# Searching among crystals that contain boron for a crystal with a target density of states near the Fermi level

Out of 10 crystals that contain boron we seek one whose density of states near the Fermi level is 0.728 states/eV per atom to within 0.020 states/eV per atom, computing the density of states near the Fermi level for one candidate at a time with LDA in Elk 10.4.9. The structures used here had been relaxed beforehand with a different method, PBEsol. The table gives the known mean atomic mass of all candidates.

```
candidate  structure  mean atomic mass (u)
ScRh3B         Pm-3m                 72.90
YB2           P6/mmm                 36.84
Cr3GaB4         Pmmm                 33.62
Sc2BN3         P-3m1                 23.79
YB6            Pm-3m                 21.97
NbB2          P6/mmm                 38.18
TiB             Pnma                 29.34
LaRh3B         Pm-3m                 91.69
LaB6           Pm-3m                 29.11
Sc3InB         Pm-3m                 52.10
```

Earlier results for crystals that contain boron show that those with a higher mean atomic mass mostly have a higher density of states near the Fermi level. This guides the choice of the next candidate.

LaB6 is calculated first, and its density of states near the Fermi level is 0.132 states/eV per atom.

The value is too low. We move to a higher mean atomic mass and take ScRh3B (72.90 u), which gives 0.626 states/eV per atom.

Since the value is too low, the next crystal should have a higher mean atomic mass. The choice is LaRh3B, at 91.69 u, and it yields 0.726 states/eV per atom.

The deviation is within the tolerance. The crystal sought has therefore been found after three runs.